A crystal among crystals that contain iodine with the target density

To find which of 13 crystals that contain iodine has a density within 0.20 g/cm³ of 5.95 g/cm³, I calculated the candidates in turn with rev-vdW-DF2, using VASP 6.6.1.

Here are the candidates with their mean atomic mass, which I had beforehand:

| candidate | structure | mean atomic mass (u) |
|---|---|---|
| AlPt3Pb2I2 | Imm2 | 160.1 |
| AsSI | Pnma | 78.0 |
| GeSnPI | Pmn2_1 | 87.3 |
| Cr2TeI2O | Pmm2 | 83.6 |
| MnI2 | C2/m | 102.9 |
| CdSnI3Br | Cm | 115.3 |
| Ga2TeI2O | Pmm2 | 89.5 |
| Au2ICl | Amm2 | 139.1 |
| ZnPbBiI | P-6m2 | 152.1 |
| Cr2SbIBr2 | Pmm2 | 85.4 |
| MoAsI | P-6m2 | 99.3 |
| SnPbI4 | C2/m | 138.9 |
| WMoP2I2 | Pmc2_1 | 99.3 |

I chose with one rule in mind: for crystals that contain iodine, earlier results show the mean atomic mass and the density mostly rise together, so a higher mean atomic mass points to a higher density. For Cr2TeI2O, my first calculation, I got 5.49 g/cm³. As the last result was too low, the search moved to a higher mean atomic mass and took Ga2TeI2O (89.5 u), giving 5.85 g/cm³. That makes this the crystal I was after, matching 5.95 g/cm³ closely enough.